The question here is which of 11 crystals that contain magnesium has an elastic constant C33 of 169.59 GPa to within 4.00 GPa. We calculate the elastic constant C33 candidate by candidate with MACE-MPA-0, using MACE. The formation energy of each candidate is known from earlier calculations and is listed below.

| candidate | structure | formation energy (eV/atom) |
|---|---|---|
| MgCdSi2P4 | I-4 | -0.33 |
| MgZnSe2 | P6_3mc | -0.98 |
| Mg2HgS3 | P3m1 | -0.98 |
| MgBe3Te2S2 | R3m | -0.72 |
| Mg3HgSeS3 | P3m1 | -1.06 |
| CaMgPt3O8 | R3m | -1.42 |
| MgHfO3 | R3m | -3.01 |
| Mg8Hg4TeSe4S7 | P3m1 | -0.92 |
| Mg4As2Te | P4/mmm | -0.38 |
| MgCu3O4 | P3m1 | -1.10 |
| CaMg4Sc | P-6m2 | -0.03 |

We are guided by earlier results for crystals that contain magnesium, in which a higher formation energy mostly came with a lower elastic constant C33.

1. The search starts with MgZnSe2, which gives 88.12 GPa.
2. Being below the target, this calls for a candidate with a lower formation energy. MgHfO3, at -3.01 eV/atom, gives 174.80 GPa.
3. The value lies above the target, so we move to CaMgPt3O8, whose higher formation energy of -1.42 eV/atom should help. It gives 159.44 GPa.

Our results, together with the rule that guided the search, narrow the formation energy of the wanted crystal to a window from -3.01 eV/atom to -1.42 eV/atom. No untried candidate lies in that window, so the search ends here after three runs. The closest result was 174.80 GPa for MgHfO3.